Which of 12 films that contain rubidium has an ionisation energy of 9.275 eV, to within 0.100 eV? To answer this, the ionisation energy is calculated for individual candidates in turn, using PBE in GPAW. The following table summarises the band gap of the candidates, taken from earlier calculations.

\begin{tabular}{lrrr}
\hline
candidate & crystal structure & film & band gap (eV) \\
\hline
Rb2PdC2(11-20) & P-3m1 & 10.9 Å & 1.006 \\
Rb2KCl3(110) & – & 8 Å, Rb at the surface & 4.118 \\
RbKIBr(110) & P4/mmm & 3.5 Å & 3.910 \\
Rb2KCrF6(110) & Fm-3m & 9.5 Å & 1.958 \\
RbAsF6(11-20) & R-3 & 11.7 Å & 4.970 \\
CsRbClF(110) & P4mm & 9.5 Å & 4.475 \\
CsRbICl(11-20) & R3m & 5.1 Å & 3.752 \\
RbMnBr3(10-10) & P6\_3/mmc & 19.8 Å & 1.194 \\
Rb2O(11-20) & R-3m & 10.7 Å & 0.344 \\
CsRbF2(11-20) & R-3m & 8.4 Å & 4.288 \\
CsRbAu2Se2(010) & – & 11 Å, Rb at the surface & 1.542 \\
Rb3Bi(0001) & P6\_3/mmc & 5.8 Å & 0.160 \\
\hline
\end{tabular}

Previous results for films that contain rubidium suggest that a larger band gap is mostly accompanied by a higher ionisation energy. The next candidate is chosen on this basis. For CsRbICl(11-20), the first candidate, the calculated ionisation energy is 5.322 eV. The result lies below the target, so RbAsF6(11-20) is taken next because of its larger band gap of 4.970 eV. It gives 9.336 eV. This crystal matches the target of 9.275 eV within the tolerance. The search ends after two runs.